Candidates from films that contain vanadium with a prescribed net spin moment per atom

Which of 12 films that contain vanadium has a net spin moment per atom of 0.30 μB within 0.01 μB? To answer this, candidates were calculated one after another using PBEsol as implemented in SIESTA 5.4.2.

The following table lists, for each candidate, the density of states near the Fermi level established in earlier calculations.

| candidate | crystal structure | film | DOS within 0.2 eV of the Fermi level (states/eV per atom) |
|---|---|---|---|
| VGeO4(100) | Cmmm | 9.5 Å | 0.30 |
| VSi2(0001) | – | 8 Å, V at the surface | 0.66 |
| CaVO3(100) | – | 8 Å, O at the surface | 0.28 |
| V2O3(0001) | R-3c | 4.7 Å | 0.67 |
| VMo2Si5Ge(010) | Cm | 6.8 Å | 0.70 |
| ZrVSe4(010) | Pc | 6.3 Å | 0.52 |
| Nb3V2N5(11-20) | – | 7 Å, V at the surface | 0.40 |
| Hf2V2SeO7(010) | – | 13 Å, Se at the surface | 0.56 |
| V3CoRu2(110) | – | 13 Å, Co at the surface | 1.40 |
| V2Ni3Si4(111) | – | 9 Å, V at the surface | 0.73 |
| V2Te2S(11-20) | P-6m2 | 7.5 Å | 0.52 |
| VO2(001) | rutile | 4.2 Å | 0.36 |

The choice of the next candidate draws on earlier results for films that contain vanadium, in which a higher density of states near the Fermi level was mostly accompanied by a larger net spin moment per atom. The first calculation, for VSi2(0001), yields a net spin moment per atom of 0.21 μB. This is too low, so a crystal with a higher density of states near the Fermi level was chosen next: V2Ni3Si4(111), with a density of states near the Fermi level of 0.73 states/eV per atom. It gives 0.30 μB. Its value matches the target of 0.30 μB within the tolerance, so this is the crystal being looked for.